The aim is to find which of 10 crystals that contain oxygen has a mean nearest-neighbour distance of 1.99 Å, within 0.02 Å. The mean nearest-neighbour distance is calculated for one candidate at a time, with CHGNet 0.3.0+D3(BJ) in the chgnet package. For all candidates, the mean atomic mass is known in advance. It is listed in the following table.

| candidate | mean atomic mass (u) |
|---|---|
| Sc2Si2O7 (C2/m) | 23.46 |
| ZrMoO5 (Pm) | 38.17 |
| ZrAl2PbO6 (I-42m) | 44.84 |
| HfO2 (Pca2_1) | 70.16 |
| Ba2LuRuO6 (Fm-3m) | 64.67 |
| H4CN2O (P-42_1m) | 7.51 |
| Hf2TiVO8 (Cm) | 48.65 |
| SiGeO4 (Cmmm) | 27.45 |
| Sr2ZrSnO6 (P4/mmm) | 48.12 |
| YAuO2 (P6_3/mmc) | 79.47 |

Earlier results for crystals that contain oxygen show that those with a higher mean atomic mass mostly have a larger mean nearest-neighbour distance. This guides the choice of candidates.

The first calculation is for Sr2ZrSnO6. It yields a mean nearest-neighbour distance of 2.23 Å. Since the result is too high, SiGeO4 is chosen next for its lower mean atomic mass of 27.45 u. It yields 1.81 Å. A straight line through the last two points indicates a mean atomic mass of about 36.31 u, and ZrMoO5, whose mean atomic mass of 38.17 u is the nearest among the rest, returns 1.92 Å. A straight line through the last two results puts the target at a mean atomic mass of about 44.99 u. Of the crystals left, ZrAl2PbO6 comes nearest (44.84 u) and gives 2.00 Å. The target was 1.99 Å, and this result lies within the tolerance. This crystal is therefore the one that was sought.